Which of 8 crystals that contain nitrogen reaches an effective hole mass of 0.67 mₑ, within 0.02 mₑ? We answer by computing candidates in turn with PBEsol in VASP. Before computing these properties, we relaxed each structure with PBE.

The following table lists the band gap of every candidate from earlier calculations.

```json
[
  {"candidate": "Si3Ge3N8", "structure": "R-3m", "band gap (eV)": 2.5},
  {"candidate": "Zn2SiGeN4", "structure": "Pc", "band gap (eV)": 2.4},
  {"candidate": "AlGa4InN6", "structure": "Cm", "band gap (eV)": 1.5},
  {"candidate": "YSc4Ga2InN8", "structure": "C222", "band gap (eV)": 1.1},
  {"candidate": "Lu2ScInN4", "structure": "R3m", "band gap (eV)": 0.8},
  {"candidate": "Sc2AlGaN4", "structure": "Pmm2", "band gap (eV)": 1.3},
  {"candidate": "Mg2SiGeN4", "structure": "Pc", "band gap (eV)": 3.2},
  {"candidate": "GeSnN2", "structure": "P2_1/c", "band gap (eV)": 1.1}
]
```

Among crystals that contain nitrogen, those with a larger band gap mostly have a larger effective hole mass, according to earlier results. The search uses this trend.

1. YSc4Ga2InN8 is calculated first. The result is 0.33 mₑ.
2. This falls short of the target. The next candidate has a larger band gap. We choose AlGa4InN6, with 1.5 eV, which yields 0.42 mₑ.
3. The last two results define a straight line. It meets the target at a band gap of roughly 2.6 eV. We take Si3Ge3N8 (2.5 eV), the nearest candidate left, and obtain 0.83 mₑ.
4. The result is too high. We therefore pick a crystal with a smaller band gap: Zn2SiGeN4, at 2.4 eV. It gives 0.68 mₑ.

The target, 0.67 mₑ, is thus met by this crystal. In total the search took four runs.